**Finding the pressure that gives ScAlO3 (C2/c) a set lattice parameter b**

At which pressure does the lattice parameter b of ScAlO3 (C2/c) come to 5.2124 Å, within 0.0040 Å? We find out with rigid-ion Morse in LAMMPS 22 Jul 2025. Only a fixed set of settings is available: 0, 4, 8 and 12 GPa.

The search starts at 0 GPa, with a result of 5.2623 Å. Here pressure usually shortens the lattice parameters. Our result is too high, so 8 GPa is the sensible next step. It yields 5.2107 Å. That is close enough to 5.2124 Å, and we stop here after two runs. Between the runs, exactly 5.2124 Å lies at about 7.74 GPa.